Screening crystals of three elements for a given longitudinal speed of sound

The aim is to find which of 11 crystals of three elements has a longitudinal speed of sound of 6.8 km/s, within 0.1 km/s. The longitudinal speed of sound is calculated for one candidate at a time, with SevenNet-l3i5+D3(BJ) in SevenNet. The table below gives the known mean atomic mass for every candidate.

```
candidate  structure  mean atomic mass (u)
ZrHf3O8           P1                    63
MgZnF4        I4_1md                    28
Sr3MgO4        Pm-3m                    44
HfZnO3          C2/m                    58
Sc4GeO8         C2/m                    29
GaInAs2         P3m1                    84
AlIn3O6           R3                    47
CdHgS2          P3m1                    94
ZrHfO4          Cmmm                    56
ZnSn2O3         Cmm2                    58
CaMg2Bi2       P-3m1                   101
```

Among crystals of three elements, a higher mean atomic mass mostly goes with a lower longitudinal speed of sound, as earlier results show. The search uses this to choose the next candidate.

The search starts with CdHgS2, which gives 3.5 km/s. Since the result is too low, Sr3MgO4 is chosen next for its lower mean atomic mass of 44 u. It yields 6.1 km/s. A straight line through the last two points indicates a mean atomic mass of about 31 u, and Sc4GeO8, whose mean atomic mass of 29 u is the nearest among the rest, returns 6.9 km/s. The target was 6.8 km/s, and this result lies within the tolerance. This crystal is therefore the one that was sought.